How we set the Grüneisen parameter of InP (zinc blende) by changing the share of In replaced by Al

We used VASP with PBEsol to work out which share of In replaced by Al gave InP (zinc blende) a Grüneisen parameter of 0.61, allowing 0.01 either way. Only the settings 0, 25, 50, 75 and 100 % are admissible for the calculations.

We opened with a run at 25 %. It returned 0.57. The value was below the target, but a single point did not show the direction, so we tried 50 % next and got 0.53.

The last move took us away from the target, so next we tried 0 %, on the other side. The result was 0.61. That was within the tolerance, so we stopped there.